The aim is to find the biaxial strain in the (010) plane that brings the mean nearest-neighbour distance of TaNb2CN2 (Imm2) to 2.1700 Å, to within 0.0005 Å. Each run is a calculation with PBE in the unnamed plane-wave code. Calculations are available only at -2, -1, 0, +1 and +2 %.

The search begins at -1 %, which gives 2.1743 Å. So far the value is too high. It is known that stretching a crystal usually moves its atoms apart, and this points to -2 % as the next setting. The calculation there gives 2.1703 Å. This meets the target of 2.1700 Å within the tolerance, which ends the search.